## Search among crystals that contain caesium for a specified band gap

A band gap of 1.47 eV, within 0.20 eV, was sought among 11 crystals that contain caesium by calculating one candidate at a time with rev-vdW-DF2 in CP2K 2026.2.

For each candidate, the formation energy is known from previous calculations and is shown in the table below.

```
candidate               formation energy (eV/atom)
CsRbPdBr5F (Imm2)                           -1.416
Cs2Pd2PtSe4 (Fmmm)                          -0.701
CsRbCd2Br6 (Fm-3m)                          -1.484
Cs2GeSnBr2Cl4 (I4/mmm)                      -1.542
Cs2CdSnBr2Cl4 (I4/mmm)                      -1.611
CsSnCl3 (Pnma)                              -1.657
CsRbYTlCl6 (F-43m)                          -2.122
Cs3RbF4 (Im-3m)                             -2.677
Cs3RbBr4 (Im-3m)                            -2.089
Cs2ScTlCl6 (P4/mmm)                         -1.946
CsRbNaScF6 (P4_2/mmc)                       -3.429
```

Earlier results for crystals that contain caesium show that those with a higher formation energy mostly have a smaller band gap. This relation was used to guide the choice of candidates.

First, Cs2Pd2PtSe4 was calculated, yielding a band gap of 0.98 eV.

A crystal with a lower formation energy was needed after this low value, and CsRbPdBr5F, at -1.416 eV/atom, was calculated, giving 0.41 eV.

The result for CsRbPdBr5F moved away from the target, contrary to the rule of thumb, so the formation energy does not alone determine the outcome. The search was continued. A crystal with a lower formation energy was needed after this low value, and CsSnCl3, at -1.657 eV/atom, was calculated, giving 2.71 eV.

Drawing a straight line through the last two results gives a formation energy of about -1.527 eV/atom. Calculation of Cs2GeSnBr2Cl4, the nearest remaining candidate at -1.542 eV/atom, yielded 0.68 eV.

This result is too low, so a candidate with a lower formation energy was taken next: Cs2CdSnBr2Cl4, with a formation energy of -1.611 eV/atom. It gave 1.57 eV.

This crystal is thus the one that was looked for, and no further candidates were calculated.